**Identifying a crystal with a given electron affinity among films with (010) faces**

Which of 12 films with (010) faces has an electron affinity of 1.02 eV, within 0.10 eV? The electron affinity is calculated for one candidate at a time with WC in SIESTA. The band gap of each candidate is known from earlier calculations and is listed in the following table.

```
candidate        crystal structure                    film  band gap (eV)
La3B3Se2O7(010)                  –  8 Å, Se at the surface          1.644
PbCO3(010)                    Pnma                   5.2 Å          3.710
CaO2(010)                     C2/c                   7.1 Å          2.648
Cd4PbS5(010)                  C2/m                   3.9 Å          1.859
KNa2Cl3(010)                  Immm                  11.8 Å          5.203
Sn2Sb2Se5(010)                  Cm                   5.9 Å          1.051
YScO3(010)                  P2_1/m                   3.7 Å          3.686
LiAg2Br3(010)                 Cmmm                   8.4 Å          1.128
SnSiO4(010)                   Cmmm                   6.4 Å          1.365
Ta3N5(010)                    Cmcm                  10.2 Å          1.304
La3B3S2O7(010)                   –   8 Å, S at the surface          2.025
Al3As2P(010)                  Imm2                   6.0 Å          0.421
```

Earlier results for films with (010) faces show a tendency for the electron affinity to be smaller when the band gap is larger. This is used to guide the selection.

The first candidate is SnSiO4(010), with an electron affinity of 6.27 eV. With the result above the target, we continue with PbCO3(010), whose band gap is larger at 3.710 eV. It gives 2.71 eV. A straight line through the last two results puts the target at a band gap of about 4.823 eV. Of the crystals left, KNa2Cl3(010) comes nearest, with 5.203 eV, and gives 0.97 eV. This crystal matches the target of 1.02 eV within the tolerance and is the one that was looked for.